I looked for the pressure that brings the volume per atom of Ga3Sb2As3N4 (P3m1) to 16.79 Å³, within 0.05 Å³, using r2SCAN+rVV10 in VASP 6.6.1. The calculations can only be done at 0, 1, 2 and 3 GPa. Any answer has to come from that set.

Starting at 3 GPa, the result is 16.24 Å³. The value so far is too low. Since pressure lowers the volume per atom, the next setting to try is 1 GPa, which gave 16.80 Å³. This one is inside the tolerance, which ends the search. Interpolated between the runs, the setting for exactly 16.79 Å³ is about 1.04 GPa.